At which biaxial strain in the (010) plane does the density of Hf2SiSnO8 (P-1) reach 7.70 g/cm³, within 0.01 g/cm³? Calculations with PET-OMat-S+D3(BJ) in UPET are used to answer this. Calculations are available at -1, -0.5, 0, +0.5 and +1 % and at no other settings.

The search opens with a run at 0 %, which gives 7.80 g/cm³.

The value so far is too high. Since stretching a crystal usually lowers its density, the next setting is +1 %, which gives 7.70 g/cm³.

Here the result agrees with the target of 7.70 g/cm³ to within the tolerance, and the search closes after two runs.